The question is at which strain along [010] under uniaxial stress the mean nearest-neighbour distance of ScAl5N6 (C2/m) comes to 2.0085 Å to within 0.0002 Å. It is answered by calculations with PBEsol in Quantum ESPRESSO. No setting other than -2, -1, 0, +1 and +2 % can be used in the runs.

Run 1, at 0 %, gives 2.0069 Å. The current result is too low. It is known that stretching a crystal usually moves its atoms apart, so the search moves to +2 %, where the value is 2.0086 Å. The value is within the tolerance, which ends the search after two runs.